**Dependence of the mean nearest-neighbour distance of TaNbC2 (P-6m2) on the biaxial strain in the (11-20) plane**

This section determines the biaxial strain in the (11-20) plane that brings the mean nearest-neighbour distance of TaNbC2 (P-6m2) to 2.283 Å, to within 0.003 Å, using PBE as implemented in GPAW. Calculations are available only at the settings -2.4, -1.2, 0, +1.2 and +2.4 %.

A first calculation at 0 % gives a value of 2.273 Å. It is established that stretching a crystal usually moves its atoms apart. Since the value so far is too low, the search moved to +1.2 %, where the calculation gave 2.283 Å. The result falls within the tolerance, which ends the search after two runs.